Sought: a crystal, out of 15 crystals that contain aluminium, whose maximum zone-centre phonon frequency without LO shift is within 20.0 cm⁻¹ of 342.7 cm⁻¹. Method: PET-MAD-S 1.6. Program: UPET. One candidate per run.

The candidates and their bulk modulus, taken from earlier calculations:

| candidate | bulk modulus (GPa) |
|---|---|
| AlWSe4 (C2/m) | 59.6 |
| AlGa2N3 (P3m1) | 194.8 |
| GaAlSb2 (R3m) | 50.0 |
| Al2InB3N6 (Cm) | 203.9 |
| Al2GaIn2P5 (Cm) | 72.8 |
| Y3AlCdS7 (P6_3) | 57.9 |
| Y3Sc2AlN6 (Cm) | 150.3 |
| TaAlCN (P3m1) | 202.8 |
| LiAlS2 (P3m1) | 43.4 |
| Ti4AlInC2 (P-6m2) | 133.1 |
| Ti3AlSi (Pm-3m) | 108.2 |
| AlCu2Ag (Imm2) | 119.8 |
| ScAlGa2S6 (R3) | 92.5 |
| Al11Ga (Amm2) | 82.3 |
| Sc2AlGaSb4 (P4/mmm) | 64.0 |

Earlier results for crystals that contain aluminium show that those with a higher bulk modulus mostly have a higher maximum zone-centre phonon frequency without LO shift. This guides the choice of candidates.

The search begins with Sc2AlGaSb4, for which the calculated maximum zone-centre phonon frequency without LO shift is 219.6 cm⁻¹.

Since the result falls short of the target, the search turns to ScAlGa2S6, whose bulk modulus is higher, at 92.5 GPa. Its result is 372.3 cm⁻¹.

From the last two results, a linear estimate places the target at a bulk modulus of about 87.0 GPa. The candidate nearest to this is Al11Ga, with a bulk modulus of 82.3 GPa. It gives 329.7 cm⁻¹.

This is within the tolerance of the target, so this crystal is the one sought.